Task: find the biaxial strain in the (001) plane at which the net spin moment per atom of MnFe2 (Fmmm) reaches 1.748 μB, within 0.007 μB. Calculations use PBE in SIESTA. We can run at -4.5, -3, -1.5 and 0 % and at no other setting.

At 0 %, the first calculation gives 1.768 μB. Run one was made at an extreme setting and came out too high. That leaves settings on one side only. -3 % is next, with a result of 1.689 μB. The results at -3 % and 0 % bracket the target. We run at -1.5 %. Result: 1.735 μB. The search ends without a match. -1.5 % and 0 % are neighbours, and their results bracket 1.748 μB. Both miss the tolerance. The closest is -1.5 % at 1.735 μB. Linear interpolation puts the target near -0.9 %.